To find the strain along [0001] under uniaxial stress for which the volume per atom of Al3AsP2 (P3m1) equals 20.925 Å³ within 0.020 Å³, we run a series of LDA calculations in CP2K. Runs are only possible at the following settings: -1.5, -0.75, 0, +0.75 and +1.5 %.

Our first run is at +0.75 % and gives 20.844 Å³. So far the value is too low. Since stretching a crystal usually gives it more volume, the next run moves to the side that this points to, with +1.5 %, and gives 20.938 Å³. That is within the tolerance, so the search stops here.